Using HSE06@PBE in GPAW 26.7.0, the band gap was calculated for one candidate at a time, to find which of 11 crystals that contain silicon reaches 3.19 eV, within 0.20 eV. Be aware that the structures were not relaxed with the same method. The relaxation was done earlier with r2SCAN.

The mean atomic mass of every candidate is already known and is listed below.

```
candidate,structure,mean atomic mass (u)
ZrSiN2O,Cc,32.66
Mg2SiGeO6,Cm,24.53
CdSiGeSnO7,P1,40.35
Zr2SiGeO8,Pmmm,34.26
Si3GeO8,P3m1,23.74
SiGeO4,I-4,27.45
SiO2,Pccn,20.03
HfSiGe2Sn4O16,Fmmm,45.11
Si7Ge,C2/m,33.65
SiO2,P6_3/mmc,20.03
SiSn,wurtzite,73.40
```

Earlier data on crystals that contain silicon point the way here. Those with a higher mean atomic mass mostly show a smaller band gap.

The first candidate is SiO2 (P6_3/mmc), whose band gap comes out at 7.21 eV.

The result lies above the target. We therefore moved to a higher mean atomic mass and tried HfSiGe2Sn4O16 (45.11 u), which gives 3.23 eV.

That settles it. This crystal is the one looked for, after two runs in total.